Going through crystals that contain silicon for one with the wanted band gap

Task: among 15 crystals that contain silicon, find one with a band gap of 8.156 eV to within 0.200 eV. Candidates are calculated one after another with PBE0@PBE in GPAW. The structures used here were relaxed with PBEsol first. We already have the mean atomic mass for all candidates, listed here:

<table>
<tr><th>candidate</th><th>structure</th><th>mean atomic mass (u)</th></tr>
<tr><td>SiGeSn2O8</td><td>Cmmm</td><td>38.8</td></tr>
<tr><td>HfSiO4</td><td>I-4m2</td><td>45.1</td></tr>
<tr><td>Cd4SiGeO8</td><td>P3m1</td><td>48.5</td></tr>
<tr><td>SiO2</td><td>C2</td><td>20.0</td></tr>
<tr><td>MgSiO3</td><td>C2/m</td><td>20.1</td></tr>
<tr><td>Y2Si3N4O3</td><td>P-42_1m</td><td>30.5</td></tr>
<tr><td>Si3GeO8</td><td>C2</td><td>23.7</td></tr>
<tr><td>Si3Ge7</td><td>Imm2</td><td>59.3</td></tr>
<tr><td>HfSi3O8</td><td>Pmmm</td><td>32.6</td></tr>
<tr><td>SiO2</td><td>P4_2/mnm</td><td>20.0</td></tr>
<tr><td>Hf2SiSnO8</td><td>Immm</td><td>52.6</td></tr>
<tr><td>SnSiO4</td><td>Pmn2_1</td><td>35.1</td></tr>
<tr><td>ZrSiO4</td><td>R-3m</td><td>30.6</td></tr>
<tr><td>SiGe5N8</td><td>R-3m</td><td>35.9</td></tr>
<tr><td>SiO2</td><td>I4_1/amd</td><td>20.0</td></tr>
</table>

Earlier work on crystals that contain silicon suggests a rule of thumb: where the mean atomic mass is higher, the band gap is mostly smaller. We follow it here.

SiGeSn2O8 goes first and gives 4.017 eV. Too low, so we chose SiO2 (C2), with a lower mean atomic mass of 20.0 u. It gives 8.308 eV. That matches 8.156 eV within the tolerance, so this is our crystal.